**Finding the strain along [010] under uniaxial stress at which AlGaAsP (Pmm2) reaches a target minimum direct gap**

This search varies the strain along [010] under uniaxial stress for AlGaAsP (Pmm2) until its minimum direct gap comes within 0.01 eV of 1.26 eV. Each run uses PBEsol in Quantum ESPRESSO. Runs are possible only at -2.4, -1.6, -0.8 and 0 %.

At 0 %, the first result is 1.33 eV. The first run sits at an end of the available range, and its value is too high. This leaves settings on one side only. The next run uses -0.8 % and gives 1.26 eV. The result is close enough to the target of 1.26 eV. The search stops here.